The aim of this search is to find the biaxial strain in its plane at which the effective electron mass of ZrSeS (single layer) reaches 0.47 mₑ, within 0.01 mₑ. Each setting is checked by a calculation with WC in Quantum ESPRESSO. Calculations are limited to a fixed set of settings, namely -1.5, 0, +1.5 and +3 %.

Starting at 0 %, the workflow obtains 0.40 mₑ.
As the result is too low and the direction of change is not yet known, the workflow tries -1.5 % next and obtains 0.35 mₑ.
Drawing a straight line through the two most recent results puts the target near +2.1 %, so the next run uses the closest available setting, +1.5 %, and obtains 0.45 mₑ.
Continuing in the same direction, which proved correct but insufficient, the run at +3 % yields 0.51 mₑ.
Between +1.5 % and +3 %, two neighbouring settings, the result crosses the target of 0.47 mₑ, although neither run lands within the tolerance. The workflow reports +1.5 % as the closest, with 0.45 mₑ, and notes that interpolating linearly between the two results gives about +2.0 %.

Each run mentioned above appears in the table below, listed in the order of execution.

```
strain (%),electron mass (mₑ)
0,0.40
-1.5,0.35
1.5,0.45
3,0.51
```